Among 12 crystals of two elements, find one with a volume per atom of 25.225 Å³ (tolerance 0.500 Å³). Calculations: r2SCAN in VASP, one candidate per run.

The mean atomic mass is already known for each candidate:

| candidate | structure | mean atomic mass (u) |
|---|---|---|
| Zn2C | P4_2/mnm | 48 |
| PdSe | P4_2/mmc | 93 |
| Si3Ge | Fmm2 | 39 |
| BeF2 | P6_222 | 16 |
| BaSi2 | P4_332 | 64 |
| Si7Ge9 | Cm | 53 |
| CoNi | WC type | 59 |
| LiO | P4_2/mmc | 11 |
| TiAl2 | I4_1/amd | 34 |
| GeC3 | P-4m2 | 27 |
| AlN | NiAs type | 20 |
| Ti3Co4 | I4/mmm | 54 |

Going by past results for crystals of two elements, those with a higher mean atomic mass mostly show a larger volume per atom, and the candidate is chosen accordingly.

The first candidate is TiAl2, with a volume per atom of 15.691 Å³. Too low. A higher mean atomic mass should help, so the next candidate is BaSi2, with a mean atomic mass of 64 u. It gives 25.468 Å³. That is the one, so no further candidates need to be checked.